Goal: a bulk modulus of 92.4 GPa (tolerance 6.0 GPa) among 13 crystals that contain gallium. Method: r2SCAN+D4 in the unnamed plane-wave code, one candidate per run.

The table below gives the volume per atom of each candidate, taken from earlier calculations.

| candidate | volume per atom (Å³) |
|---|---|
| Ga2SeS (P-6m2) | 23.14 |
| GaIn2Sb2P (P3m1) | 29.51 |
| GaIn3BiAs3 (Amm2) | 29.07 |
| Zn2AlGa2InO8 (C2/m) | 10.59 |
| Ga3InSe2S2 (P3m1) | 24.38 |
| Ga2TeSe (P-6m2) | 27.66 |
| AlGaS3 (R3c) | 17.50 |
| GaAlSb2 (Pmn2_1) | 28.82 |
| GaInAs2 (P-4m2) | 25.23 |
| LuGaO3 (R-3) | 11.43 |
| GaInCu2O4 (P-6m2) | 12.15 |
| Al2GaInS6 (R3) | 18.42 |
| GaAs (zinc blende) | 22.47 |

To choose among the candidates, I rely on earlier results for crystals that contain gallium, which show that those with a larger volume per atom mostly have a lower bulk modulus.

1. I began with GaInAs2, whose bulk modulus I calculated as 66.2 GPa.
2. To bring the value up, I picked GaAs, with a smaller volume per atom (22.47 Å³), and got 74.9 GPa.
3. A straight line through the last two results puts the target at a volume per atom of about 16.92 Å³. Of the remaining candidates, AlGaS3 comes nearest (17.50 Å³), and it gave 104.8 GPa.
4. Linear estimate: volume per atom of about 19.56 Å³. Nearest remaining candidate: Al2GaInS6, 18.42 Å³. Result: 99.5 GPa.

After four runs, I am ending the search without a match. Based on the results so far and the rule guiding the search, the crystal I am looking for should have a volume per atom between 18.42 Å³ and 22.47 Å³, but none of the untried candidates falls in that range. The closest result was that of Al2GaInS6, with 99.5 GPa.